**Which of the crystals of space group P3m1 that contain sulfur has the wanted band gap**

Here the candidates are 12 crystals of space group P3m1 that contain sulfur, and the target is a band gap of 0.462 eV within 0.060 eV. We compute it with WC in SIESTA for one crystal at a time. The table below lists the formation energy for each candidate, taken from earlier calculations.

| candidate | formation energy (eV/atom) |
|---|---|
| ZnCdSeS | -0.61 |
| Mg3HgTe2S2 | -0.91 |
| CdHgSeS | -0.42 |
| MgZn2CdS4 | -0.92 |
| ZnHgSeS | -0.44 |
| Cd3HgSeS3 | -0.54 |
| Be3HgSeS3 | -0.70 |
| Mg2SeS | -1.36 |
| MgZnCdS3 | -0.96 |
| Be3Cd3Se5S | -0.57 |
| Zn8Se3S5 | -0.78 |
| CuAsS2 | -0.22 |

Among crystals of space group P3m1 that contain sulfur, a higher formation energy has so far mostly gone with a smaller band gap. This guides the choice of the next candidate. The first calculation, for MgZn2CdS4, gives 1.722 eV. The value exceeds the target, so ZnHgSeS, with a higher formation energy of -0.44 eV/atom, comes next and gives 0.361 eV. The result is below target, so Cd3HgSeS3, with a lower formation energy of -0.54 eV/atom, is next. It gives 0.471 eV. This crystal matches the target of 0.462 eV, and the search ends after three runs.